Take Sr3P2O8 (R-3m). We change its strain along [11-20] under uniaxial stress until the minimum direct gap is 5.79 eV, within 0.01 eV. The calculations are PBEsol, done in Quantum ESPRESSO 7.5. The catch is that runs exist for -1, 0, +1 and +2 % and for nothing in between.

Start with +2 %. The value comes out at 5.71 eV.

At the extreme setting used first, the computed value is too low. The remaining settings lie on a single side, and +1 % is taken next. It gives 5.74 eV.

Use the last two points for a linear estimate. That gives about -0.7 %. The available setting nearest to it is -1 %, with 5.79 eV.

This meets the target 5.79 eV within the tolerance. No more runs are needed.